Among 14 crystals that contain boron, we look for an elastic constant C11 of 464.4 GPa within 20.0 GPa, calculating one candidate after another with r2SCAN in the unnamed plane-wave code.

Below is the formation energy of each candidate, as obtained in earlier calculations.

```
candidate	structure	formation energy (eV/atom)
W2SiB	P-6m2	-0.005
MoB	I4_1/amd	-0.526
AlBP2	P-4m2	-0.339
Fe6Ge2B	P-62m	-0.104
InBSbP	R3m	0.028
GaAg2BTe4	I-4	-0.098
MnB	I4_1/amd	-0.471
B2PN	P3m1	-0.286
LaAg3B2	P6/mmm	0.427
WB	I4_1/amd	-0.379
YAg2B2C	I4/mmm	-0.135
TiNbB	P3m1	-0.291
Zr2RuB	P6_3/mmc	-0.283
ThLaRu6B4	P6/mmm	-0.499
```

For crystals that contain boron, earlier results link a higher formation energy to a lower elastic constant C11 in most cases. Candidates are picked with this in mind.

The calculation for AlBP2, the first candidate, yields an elastic constant C11 of 232.2 GPa. The result falls short of the target. We move to a lower formation energy and take MoB (−0.526 eV/atom), which yields 586.5 GPa. From the last two results, a linear estimate points to a formation energy of roughly −0.462 eV/atom. Among those left, MnB is closest with −0.471 eV/atom. It returns 466.9 GPa. With 466.9 GPa, MnB reaches the target of 464.4 GPa after three runs.